## Tuning the band gap of H12C20S (P-1) by pressure

The question is at which pressure the band gap of H12C20S (P-1) reaches 0.958 eV, to within 0.020 eV. We answer it by calculation with HSE06+D3(BJ) in VASP. The structures used here were not relaxed with the same method. They had been relaxed earlier with rVV10. The calculations are limited to a fixed set of settings, namely 0, 1, 2 and 3 GPa, and no values in between are available.

At 0 GPa, the starting point, the result is 1.257 eV. With the first run at one end of the range and its value too high, there is only one direction left to search. 2 GPa comes next and yields 1.030 eV.

A linear estimate from the last two runs puts the target at roughly 2.6 GPa. The nearest setting is 3 GPa, which gives 0.946 eV. That lies within the tolerance of the target, so the search ends here.